Using MACE-MPA-0+D3(BJ) in MACE, we calculate the formation energy of 11 crystals of three elements one by one until we find a formation energy of -0.8310 eV/atom within 0.1000 eV/atom. For each candidate we already have the mean atomic mass, which is shown here.

```
candidate          mean atomic mass (u)
GaAlN2 (P-4m2)                     31.2
SnSiO4 (Pmmm)                      35.1
LiAlO2 (I4_1/amd)                  16.5
GaInSb2 (R3m)                     107.0
AlGa3O6 (Cm)                       33.2
Sr2SiO4 (I4/mmm)                   38.2
As2Te2Se (R-3m)                    96.8
Sb2TeSe2 (R3m)                    105.8
GaCuBr4 (P2/m)                     75.5
In8Se7S (R3m)                      94.0
Cd4HgSe5 (P3m1)                   104.5
```

Among crystals of three elements, a higher mean atomic mass has so far mostly gone with a higher formation energy. This guides the choice of the next candidate.

1. The first candidate is AlGa3O6, and its formation energy comes out as -2.3757 eV/atom.
2. As the value falls short of the target, the next candidate is chosen with a higher mean atomic mass. This is In8Se7S (94.0 u), which yields -0.5160 eV/atom.
3. A straight line through the last two results puts the target at a mean atomic mass of about 83.7 u. Of the crystals left, GaCuBr4 comes nearest (75.5 u), and it gives -0.8091 eV/atom.

The search ends here, since this is the crystal we wanted.